Finding the pressure that gives MgZnIn4O8 (F-43m) a target lattice parameter a

For MgZnIn4O8 (F-43m), we search for the pressure that gives a lattice parameter a of 8.9133 Å within 0.0090 Å, using PBE in GPAW 26.7.0. Runs exist only at the following settings: 0, 3, 6 and 9 GPa.

Starting at 9 GPa, the calculation gives 8.8606 Å.

The value so far is too low. Since pressure usually shortens the lattice parameters, the search moves to 3 GPa, which gives 8.9716 Å.

The last two runs, joined by a straight line, point to about 6.2 GPa. The closest available setting, 6 GPa, gives 8.9136 Å.

With this result inside the tolerance, the search is complete.